The question is at which pressure the band gap of TiGeO3 (Amm2) reaches 2.29 eV, within 0.01 eV. I answered it with PBEsol+U calculations in Quantum ESPRESSO 7.5. Structure relaxation was done earlier, with PBE. We can only run the calculations at 0, 4, 8 and 16 GPa.

The first setting is 8 GPa. The result is 2.15 eV.

Too low. One point does not tell which way to move, so the next run is at 0 GPa and gives 2.29 eV.

This meets the target of 2.29 eV within the tolerance, and the search stops after two runs.